The question is which of 15 crystals that contain hafnium has a density of 12.38 g/cm³ within 0.30 g/cm³. To answer it, we calculate the density with MACE-MPA-0 in MACE, taking the candidates one by one. The mean atomic mass of each candidate is known beforehand and is listed below.

| candidate | structure | mean atomic mass (u) |
|---|---|---|
| HfFe5Ge2Sn2 | Cm | 84.0 |
| Li2HfN2 | P-3m1 | 44.1 |
| HfAl2SnO6 | P4/mmm | 44.7 |
| Zr2HfAl3Ni3 | Amm2 | 68.7 |
| Hf3Zn | Pmm2 | 150.2 |
| ZrHf3O8 | I-42m | 62.9 |
| Zr3Hf4Sn | Pmm2 | 138.3 |
| ZrHfSe4 | Pc | 97.6 |
| ScHf4N5 | I4/m | 82.9 |
| ZrHf2SiO8 | Cm | 50.4 |
| Rb4HfSe4 | P-43m | 92.9 |
| Hf3Ta | Pmm2 | 179.1 |
| Hf3WO8 | C2/m | 70.6 |
| MgHfB2O6 | R-3 | 32.0 |
| Hf4C3N | Pm-3m | 95.5 |

Among crystals that contain hafnium, a higher mean atomic mass has mostly gone together with a higher density in earlier results. We use this trend to decide which candidate to try next.

Beginning with ZrHf2SiO8, we find a density of 6.18 g/cm³. As the last result is too low, we pick Zr3Hf4Sn, whose mean atomic mass of 138.3 u is higher, and find 10.15 g/cm³. To raise the result, a candidate with a higher mean atomic mass is selected: Hf3Ta (179.1 u), giving 13.99 g/cm³. If we draw a straight line through the last two results, the target falls at a mean atomic mass of roughly 162.0 u. The closest remaining candidate is Hf3Zn, at 150.2 u, which yields 12.18 g/cm³. Since this is within the tolerance of the target, this crystal is the one we were looking for.